This section follows a search for the pressure at which the minimum direct gap of Sr2TiSnO6 (Fm-3m) equals 5.906 eV within 0.020 eV, using GLLB-SC in GPAW. The crystal structures used here had been relaxed beforehand with PBEsol. It is worth keeping in mind that the runs are limited to a fixed set of settings, namely 0, 5, 10 and 15 GPa.

The first run, at 0 GPa, gives 5.588 eV. Since the first run, made at the end of the range, gave a value that was too low, every setting that could raise it lies on the same side. We take 5 GPa next and find 5.743 eV. A straight line through the last two runs reaches the target at about 10.3 GPa. The nearest setting available is 10 GPa, which gives 5.894 eV. The value of 5.894 eV at 10 GPa lies within the tolerance, so the search is complete after three runs.